Which of these 10 crystals of space group Pmm2 reaches a longitudinal speed of sound of 7.71 km/s (within 0.08 km/s)? We check one candidate after another with MACE-MPA-0 calculations in MACE 0.3.16.

Known mean atomic mass of the candidates:

| candidate | mean atomic mass (u) |
|---|---|
| Fe3CoNi4Pd4 | 73.91 |
| Ti2NbCo8Cu | 60.30 |
| Fe3Co2Ni7 | 58.02 |
| ZrTi2VSi8 | 38.55 |
| Al4As3P | 45.46 |
| Ti2AgPd | 77.51 |
| AlAg6Pb | 110.18 |
| Fe3Ni4Pd4Pt | 85.26 |
| Co2Ni6Pd3Pt | 82.03 |
| Al2In2SbAs2P | 73.27 |

Earlier results for crystals of space group Pmm2 show that those with a higher mean atomic mass mostly have a lower longitudinal speed of sound. We use that to pick the next candidate.

1. Starting with Fe3Co2Ni7, we get 6.18 km/s.
2. The result is below the target, so we move to a lower mean atomic mass and try ZrTi2VSi8, at 38.55 u. It gives 7.66 km/s.

This crystal meets the target of 7.71 km/s within the tolerance, and the search ends.